The task is to find, among 8 crystals with the half-Heusler structure, a crystal with a minimum direct gap of 2.49 eV, to within 0.04 eV, calculating one candidate at a time with TASK in GPAW. All crystal structures had been relaxed with r2SCAN before these calculations were run. We already know the mean atomic mass of all the candidates:

```
candidate  mean atomic mass (u)
LiZnP                        34
HfPdSn                      135
ZrPdSn                      105
TaRuSb                      135
TaRuAs                      119
TaRuBi                      164
TaRuP                       104
ZrRuTe                      107
```

Among earlier results for crystals with the half-Heusler structure, those with a higher mean atomic mass mostly have a smaller minimum direct gap, so that is what guides the choice here.

The first calculation is for TaRuBi, and the result is 1.39 eV. Since that is too low, TaRuP, with a lower mean atomic mass of 104 u, is next. Result: 2.50 eV. That matches the target of 2.49 eV, so this is the crystal the search was after.